### Searching among crystals of space group Pmm2 for a wanted minimum optical phonon frequency

Among 14 crystals of space group Pmm2, one with a minimum optical phonon frequency of 79.96 cm⁻¹ is wanted. Results within 3.00 cm⁻¹ count as a match. The minimum optical phonon frequency comes from MACE-MPA-0 calculations in MACE, done for one candidate after another. The next table shows one value per candidate. It is the bulk modulus, taken from earlier calculations.

```
candidate    bulk modulus (GPa)
MnFeNi6                  184.98
Ta2WMoP4                 219.29
FeCo2Pd3                 172.41
ZrHf2NbN4                268.72
MnFe2Ni5Pd4              173.42
HfTiNb2N4                300.24
TiAl4Co2Mo               148.72
Ba2SrZr3O9               145.31
Co6NiPt                  208.09
TiVSi2                   152.96
TiTaSi2                  114.97
CoCu5Sn2                 116.84
AlInSbAs                  51.81
Zr3Hf4Sn                  98.43
```

We use a trend to guide the search. For crystals of space group Pmm2, earlier results link a higher bulk modulus to a higher minimum optical phonon frequency in most cases. I started with MnFe2Ni5Pd4. The calculation gives 85.75 cm⁻¹. This result is too high. So the next candidate should have a lower bulk modulus. I chose TiVSi2, with a bulk modulus of 152.96 GPa. It gives 82.21 cm⁻¹. This crystal meets the target. No further candidates need to be checked.